Using PBE in GPAW, we searched for the pressure giving a volume per atom of 40.331 Å³ for Rb2Sn2I3Cl3 (Pmmm), to within 0.200 Å³. The available runs covered 0, 0.5, 1 and 2 GPa and no other settings.

We started at 2 GPa, which gave 38.609 Å³. The value was too low. Since pressure lowers the volume per atom, the next run used 0.5 GPa, which gave 41.147 Å³. A straight line through the last two runs reached the target at about 0.98 GPa. The nearest available setting was 1 GPa, which gave 40.203 Å³. This met the target of 40.331 Å³ within the tolerance after three runs in total.

All runs are collected in the following table in the order they were carried out.

| pressure (GPa) | volume per atom (Å³) |
|---|---|
| 2 | 38.609 |
| 0.5 | 41.147 |
| 1 | 40.203 |